We sought the biaxial strain in the (001) plane at which the minimum direct gap of YAl3N4 (Cmmm) reaches 2.640 eV, within 0.007 eV. The minimum direct gap was calculated with G0W0@PBE in VASP 6.6.1. The crystal structures had been relaxed beforehand with PBE. Only -1.5, 0, +1.5 and +3 % are available as settings for the runs.

Starting at 0 %, we obtain 2.622 eV.

Too low. The next run, at +1.5 %, shows which way to go: it gives 2.639 eV.

This lies within the tolerance, which ends the search after two runs.